## Exercise: the strain along [0001] under uniaxial stress that gives C (P6_3/mmc) a chosen volume per atom

The volume per atom of C (P6_3/mmc) is to reach 5.701 Å³, within 0.006 Å³, by a suitable choice of strain along [0001] under uniaxial stress. Calculations with PBEsol in Quantum ESPRESSO find it. The search is restricted to -0.8, 0, +0.8 and +1.6 %, since no other settings can be run.

Run 1, at 0 %, gives 5.615 Å³.
Because stretching a crystal usually gives it more volume, a result that is too low calls for +1.6 % next. It gives 5.700 Å³.
Close enough to 5.701 Å³, within the tolerance. Done.